**Selecting from crystals of space group R3 by formation energy**

This workflow searches 15 crystals of space group R3 for one whose formation energy equals 0.54 eV/atom to within 0.10 eV/atom, calculating candidates one after another with LDA in VASP 6.6.1.

The following table gives the volume per atom of the candidates, taken from calculations made earlier.

```
candidate   volume per atom (Å³)
ZrTiMn2O6                  10.79
Li2TaVO6                    9.57
HfTiFe2O6                   9.91
HfTiPd2O6                  11.15
Mg5ZnS6                    21.37
Ru2SnPbO6                  11.01
HfTiPt2O6                  11.37
Fe3RuPb4                   17.68
MgZnGe2O6                   9.58
AlIn3O6                    11.27
ScGa3O6                     9.92
Fe4Si3Sn                   11.67
AlGa2InS6                  18.26
LaLuScAlO6                 11.37
HfTiMn2O6                  10.59
```

Earlier results for crystals of space group R3 indicate that a larger volume per atom mostly goes with a higher formation energy, and the workflow uses this to choose among the candidates. The first candidate is Fe4Si3Sn, whose formation energy comes out as -0.39 eV/atom. This is too low, so the next candidate should have a larger volume per atom. The choice is Fe3RuPb4, whose volume per atom is 17.68 Å³, and it gives 0.57 eV/atom. This crystal is therefore the one the search was looking for, and the search ends after two runs.